Identifying, among crystals of three elements, a crystal with a given transverse speed of sound

To find which of 15 crystals of three elements reaches a transverse speed of sound of 4.420 km/s to within 0.100 km/s, candidates were calculated in turn using optB88-vdW as implemented in CP2K. For each candidate, the mean nearest-neighbour distance had already been calculated. These values are as follows.

\begin{tabular}{lrr}
\hline
candidate & structure & mean nearest-neighbour distance (Å) \\
\hline
ZnSiN2 & P3m1 & 1.79 \\
Al4As3P & P-43m & 2.43 \\
LuPd2Sn & Heusler & 2.92 \\
La4PTe3 & Pm-3m & 3.21 \\
ZrPdSn & half-Heusler & 2.78 \\
TaVMo & P3m1 & 2.69 \\
In2SbAs & R3m & 2.74 \\
LiAlS2 & R-3m & 2.48 \\
Cd4TeSe3 & P-43m & 2.72 \\
KZnBi & P4/nmm & 3.15 \\
YGaN2 & P-4m2 & 2.10 \\
CsBiS2 & R-3m & 3.05 \\
GeSnN2 & R-3m & 2.34 \\
InBSb2 & R3m & 2.47 \\
HfVN2 & P-6m2 & 2.15 \\
\hline
\end{tabular}

Among crystals of three elements, a larger mean nearest-neighbour distance has in earlier results mostly gone with a lower transverse speed of sound, which served as a guide in choosing the next candidate.

The search begins with YGaN2, which gives 2.530 km/s. Too low a value calls for a smaller mean nearest-neighbour distance, so ZnSiN2, with 1.79 Å, follows and gives 4.424 km/s. Its result meets the target of 4.420 km/s within the tolerance, which identifies it as the crystal sought.